Among 12 films that contain phosphorus, which one reaches an electron affinity of 1.762 eV, within 0.100 eV? We calculate the electron affinity with r2SCAN in VASP, candidate by candidate. The crystal structures were relaxed beforehand with PBEsol. The following table lists the band gap of the candidates. All values come from earlier calculations.

```
candidate          crystal structure                    film  band gap (eV)
Al3In2P5(11-20)                  R3m                   4.0 Å           2.35
AlPS4(100)                       I-4                   8.3 Å           2.33
Na3PS4(001)                        –  14 Å, S at the surface           2.87
Na3P(0001)                  P6_3/mmc                   8.8 Å           0.91
LiCrPBr(11-20)                  P3m1                   7.0 Å           0.39
GaP(110)                 zinc blende                   9.6 Å           1.19
Li4PC2N3(110)                   Amm2                   8.0 Å           3.36
In2AsP(11-20)                    R3m                  10.6 Å           1.20
InBP2(11-20)                     R3m                   7.3 Å           0.75
Al2InP3(010)                    Imm2                  17.8 Å           1.30
AlGa2In2P5(11-20)                R3m                   4.0 Å           2.19
RbTiPBr2(11-20)                P-6m2                   8.4 Å           0.29
```

For films that contain phosphorus, band gap and electron affinity tend to move in opposite directions. A larger band gap mostly means a smaller electron affinity. This trend steers the search. We start with GaP(110). The result is 4.363 eV. The last result is too high. So the next candidate has a larger band gap: Li4PC2N3(110), at 3.36 eV. It gives 1.725 eV. This crystal is the one sought. The search took two runs.